**A search of crystals of space group Cmc2_1 for a specified maximum zone-centre phonon frequency without LO shift**

Among 10 crystals of space group Cmc2_1, we look for a maximum zone-centre phonon frequency without LO shift of 455 cm⁻¹, within 30 cm⁻¹, by computing one candidate at a time with SevenNet-l3i5 in SevenNet 0.13.0.

Earlier calculations give the following values of bulk modulus for the candidates.

| candidate | bulk modulus (GPa) |
|---|---|
| SiAs2O5 | 56.17 |
| BaSrCdP2 | 40.53 |
| BaSrZnP2 | 44.86 |
| LuTaO4 | 114.30 |
| Si5Sn | 61.81 |
| Ga2InSb3 | 32.85 |
| Ca2Nb2O7 | 100.16 |
| La2Hf2O7 | 112.62 |
| BaSrHgP2 | 38.65 |
| Zn3Te2Se | 48.21 |

For crystals of space group Cmc2_1, a higher bulk modulus mostly goes with a higher maximum zone-centre phonon frequency without LO shift in earlier results. We use this trend to choose the next candidate.

We start with Ga2InSb3 and obtain a maximum zone-centre phonon frequency without LO shift of 180 cm⁻¹. A higher bulk modulus should raise the result, so we calculate Si5Sn, with 61.81 GPa, and find 467 cm⁻¹. The value matches the target of 455 cm⁻¹ within the tolerance, so this crystal ends the search after two runs.